At which share of Fe replaced by Co does the lattice parameter c of Fe2Ni (I4/mmm) reach 11.1549 Å? A deviation of 0.0030 Å is allowed. The runs use PET-OMat-S in UPET 0.3.1. The settings at which a calculation may be performed are restricted to 0, 5.56, 10 and 25 %.

The search begins at 10 %. There the value is 11.1191 Å. The result falls short of the target. A second run is needed to find the direction. At 25 % the value is 11.0948 Å.

The value moved away from the target. The direction must change. A run at 5.56 % gives 11.1347 Å. The last step went the right way but not far enough. So the next run is further on, at 0 %. It gives 11.1531 Å. This is within the tolerance. The search ends here.

Below is a summary of all runs. They follow the order in which they were carried out.

| share replaced (%) | c (Å) |
|---|---|
| 10 | 11.1191 |
| 25 | 11.0948 |
| 5.56 | 11.1347 |
| 0 | 11.1531 |